The task is to find, among 13 films with (101) faces, a crystal whose work function is 4.522 eV to within 0.050 eV. The work function is computed with PBEsol in VASP 6.6.1, one crystal after another.

Earlier calculations give the mean nearest-neighbour distance of each candidate, as listed in the table below.

```
candidate	crystal structure	film	mean nearest-neighbour distance (Å)
TiNiSi4(101)	P4/mmm	12.6 Å	2.3639
LaCo2As2(101)	I4/mmm	3.7 Å	2.3660
Zr2Ni(101)	I4/mcm	6.0 Å	2.5873
YTi2S4I(101)	P4/mmm	12.4 Å	2.3994
TiAl(101)	P4/mmm	6.9 Å	2.7406
CaCo2SiAs(101)	–	7 Å, Si at the surface	2.3174
CsMn2P2(101)	I4/mmm	7.3 Å	2.4773
Ni3Ag2Mo5(101)	–	11 Å, Ag at the surface	2.5340
ZnIn2(101)	I4/mcm	6.3 Å	2.7846
SrCu2As2(101)	I4/mmm	11.6 Å	2.5444
BaCr2As2(101)	I4/mmm	3.8 Å	2.5750
Mn2Fe3Ni5(101)	–	10 Å, Mn at the surface	2.4432
TiSb2(101)	I4/mcm	6.5 Å	2.7599
```

Earlier results for films with (101) faces show that those with a larger mean nearest-neighbour distance mostly have a smaller work function. We use this to decide which candidate to try next.

Our first candidate, ZnIn2(101), gives 4.123 eV. The result is below target, so Zr2Ni(101), with a smaller mean nearest-neighbour distance of 2.5873 Å, is next. It gives 3.641 eV. The result for Zr2Ni(101) moved away from the target, against the rule of thumb. So the mean nearest-neighbour distance is not all that counts, and we continue the search. With the value too low, the next choice is CaCo2SiAs(101), which has a smaller mean nearest-neighbour distance of 2.3174 Å and gives 4.557 eV. This is the crystal that meets the target of 4.522 eV, so the search is complete.